Task: among 11 crystals that contain aluminium, find one whose effective hole mass is 0.205 mₑ, within 0.030 mₑ. Candidates are computed one after another. We use PBEsol in Quantum ESPRESSO 7.5. From earlier calculations we have the following band gaps.

```
candidate       structure  band gap (eV)
K2Al2Sb2O7          P-3m1            3.4
Al4InSb5              R3m            0.8
La2YAl3O9            Cmmm            3.2
Al4As3P              Amm2            1.2
Al3InP4                Pm            1.5
Y2Sc2AlN5              Cm            0.4
Al2HgTe4              I-4            1.0
Al3Ga2Sb4As          Imm2            0.5
Al5B2P7              Imm2            0.8
AlGa7As5P3             Pm            0.9
TaAlPt       half-Heusler            0.6
```

We limit the rule to crystals that contain aluminium. For these, earlier results show that a larger band gap mostly means a larger effective hole mass. The next candidate is chosen accordingly.

1. We start with AlGa7As5P3. The result is 0.143 mₑ.
2. Too low. The next candidate needs a larger band gap. We take Al2HgTe4, at 1.0 eV. The result is 0.231 mₑ.

This crystal meets the target of 0.205 mₑ. The search stops here.